## Finding a crystal with a given maximum atomic spin moment among crystals that contain neodymium

Among 13 crystals that contain neodymium, which one has a maximum atomic spin moment close to 3.08 μB? We accept anything within 0.01 μB. Each run is a PBE calculation in VASP.

We start from what earlier calculations give us. That is the density of states near the Fermi level of every candidate, listed below.

```
candidate         structure  DOS within 0.2 eV of the Fermi level (states/eV per atom)
NdY                    R-3m                                                      3.602
NdFe2Sb2             I4/mmm                                                      1.478
Nd3Tl            Cu3Au type                                                      3.458
NdAlO3     cubic perovskite                                                      1.377
NdGa                   Cmcm                                                      2.478
LiNdHg2             Heusler                                                      2.099
NdO                P6_3/mmc                                                      2.493
NdCoAuSi3             P-6m2                                                      1.119
LaNdCrGa6             F-43m                                                      0.967
LaNdBi2                R-3m                                                      1.530
Nd2Zn3Tl3              Pmmm                                                      1.280
NdFeSi               P4/nmm                                                      1.689
Ca2NdIn             Heusler                                                      2.358
```

Here is a rule of thumb for crystals that contain neodymium. When the density of states near the Fermi level is higher, the maximum atomic spin moment is mostly larger, too. Earlier results support this, and we use it to choose.

Take Nd3Tl first. It gives 3.31 μB.

Too high. We move to LiNdHg2, whose density of states near the Fermi level is lower at 2.099 states/eV per atom. That gives 3.25 μB.

The result is too high, so the next density of states near the Fermi level should be lower. NdCoAuSi3 has 1.119 states/eV per atom. It gives 3.09 μB.

That result falls inside the tolerance. The search ends here with this crystal, after three runs.